Which of 14 crystals of space group C2/m has a maximum zone-centre phonon frequency without LO shift of 367 cm⁻¹, within 20 cm⁻¹? We calculate the maximum zone-centre phonon frequency without LO shift with PET-OMat-S+D3(BJ) in UPET, one candidate at a time. Before we start, it helps to look at the bulk modulus of each candidate, which is known from earlier calculations.

\begin{tabular}{lr}
\hline
candidate & bulk modulus (GPa) \\
\hline
Y2ScGaN4 & 174.94 \\
Sc4InN5 & 198.69 \\
GaAuBr4 & 14.40 \\
NbAsP & 129.64 \\
Bi2Sb4Te6Se3 & 28.48 \\
BiSbSe3 & 37.94 \\
Y2ScAlN4 & 183.92 \\
NbBiCl8 & 11.61 \\
InBiSe3 & 36.32 \\
Y2ScInN4 & 168.27 \\
ZrSnN2Cl2 & 48.47 \\
GaIn2Se3 & 26.18 \\
Bi4Sb2Te9 & 36.86 \\
BiSbTe2S & 35.57 \\
\hline
\end{tabular}

A useful pattern from earlier results: among crystals of space group C2/m, a higher bulk modulus mostly comes with a higher maximum zone-centre phonon frequency without LO shift. We will use this as a guide. Starting with Sc4InN5, we get a maximum zone-centre phonon frequency without LO shift of 598 cm⁻¹. The result is above the target. Following the rule of thumb, we move to a lower bulk modulus and choose NbAsP (129.64 GPa), which gives 367 cm⁻¹. This is within the tolerance of the target, so this crystal is the one we were looking for.